Target: an effective electron mass of 0.61 mₑ ± 0.01 mₑ for Ba2ZrTiO6 (Amm2), by adjusting the biaxial strain in the (001) plane. Calculations: PBEsol, the unnamed code. Only the settings -3, -1.5, 0, +1.5 and +3 % are available for runs.

Starting at 0 %, the result is 0.67 mₑ. The result lies above the target. To find the direction, a second run at +1.5 % follows, giving 0.72 mₑ. A straight line through the last two runs reaches the target at about −1.8 %. The nearest available setting is −1.5 %, which gives 0.63 mₑ. The change was in the right direction but too small. A run at −3 % yields 0.61 mₑ. That is close enough to the target of 0.61 mₑ, and no further runs are needed.

The runs discussed on this page are summarised in the table below, in the order they were made.

| strain (%) | electron mass (mₑ) |
|---|---|
| 0 | 0.67 |
| 1.5 | 0.72 |
| −1.5 | 0.63 |
| −3 | 0.61 |